This section determines the biaxial strain in the (001) plane at which Ba2TiTaO6 (P4/mmm) has a density of 7.407 g/cm³, within 0.010 g/cm³, using PBE in SIESTA. For this search, the permitted settings are -3, -2, -1 and 0 % and no others.

The search begins at 0 %, which gives 7.311 g/cm³.

Because stretching a crystal usually lowers its density, a value that is too low calls for a move toward -1 %. The run there gives 7.410 g/cm³.

This lies within the tolerance, and the search ends here.

For exactly 7.407 g/cm³, interpolation between the runs suggests a setting of about -0.97 %.